Finding the biaxial strain in the (0001) plane that gives Zn2Co3O8 (P6_3mc) the volume per atom we want

Here is how I looked for the biaxial strain in the (0001) plane that brings the volume per atom of Zn2Co3O8 (P6_3mc) to 9.75 Å³, within 0.01 Å³. All runs used r2SCAN in VASP. The setup allows runs at -1, -0.5, 0, +0.5 and +1 %, but not at any other setting.

At 0 %, the first result was 9.80 Å³. With the current value too high, and given that stretching a crystal usually gives it more volume, the sensible next step was -0.5 %. It produced 9.76 Å³. That was close enough, so the search ended after two runs.